Which biaxial strain in the (001) plane brings the strain normal to the plane of TaNbPdSe6 (Cm) to 0.3 %? We accept anything within 0.1 %. To find out, we run rVV10 in the unnamed code. Nothing between the listed points is computed. The available settings are -1.5, -0.75, +0.75 and +1.5 %.

At -1.5 %, the first run gives 0.6 %. Right now we are too high. From physics, a crystal that is stretched in a plane usually gets thinner across it. So the next run should use -0.75 %. That run gives 0.3 %. This meets the target 0.3 % within the tolerance. No more runs are needed.